For InAg9AuSn (P4mm), I need the strain along [001] under uniaxial stress that brings the volume per atom to 17.493 Å³, within 0.004 Å³. The runs use PBEsol in VASP. I can only run the calculation at -2, -1, 0, +1 and +2 %.

I start at 0 %. It gives 17.524 Å³.

I need to correct a value that is too high. Given that stretching a crystal usually gives it more volume, the setting to try is −2 %. It yields 17.470 Å³.

The last two points, joined by a straight line, put the target near −1.1 %. Closest available: −1 %. It gives 17.495 Å³.

That is within the tolerance, so I stop here.